Screening crystals that contain boron for a target minimum optical phonon frequency

The question is which of 10 crystals that contain boron reaches a minimum optical phonon frequency of 130 cm⁻¹, within 5 cm⁻¹. We answer it by calculating one candidate after the other with PET-OMat-S in UPET 0.3.1. Below is the bulk modulus of each candidate, taken from earlier calculations.

| candidate | structure | bulk modulus (GPa) |
|---|---|---|
| HfWB | P3m1 | 186.2 |
| FeNiB8 | C2/m | 231.3 |
| Al3B3PN5 | P3m1 | 211.2 |
| CrNiB8 | P2/m | 248.3 |
| MnCoNi2B2 | Fmm2 | 215.4 |
| Zr6SiSnB | P-6 | 116.7 |
| InBAsP | R3m | 73.2 |
| GdCoAgB2 | I-4m2 | 144.6 |
| MoB2 | P6/mmm | 280.6 |
| AlPd6BBi | P-6 | 134.7 |

Among crystals that contain boron, a higher bulk modulus has mostly gone together with a higher minimum optical phonon frequency in earlier results, and this guides our choice.

First we calculate InBAsP and find 77 cm⁻¹.

Too low, then, and so the next candidate should have a higher bulk modulus. We take Zr6SiSnB (116.7 GPa) and find 108 cm⁻¹.

By a straight-line estimate, we want a bulk modulus of about 147.6 GPa. The remaining candidate closest to this is GdCoAgB2, at 144.6 GPa, and it gives 104 cm⁻¹.

For GdCoAgB2, the result went the wrong way despite the rule of thumb. Clearly the bulk modulus does not decide everything, and the search goes on. Since we are below the target, we choose a crystal with a higher bulk modulus. HfWB, at 186.2 GPa, gives 131 cm⁻¹.

The search is finished, since this crystal comes close enough to 130 cm⁻¹. It took four runs.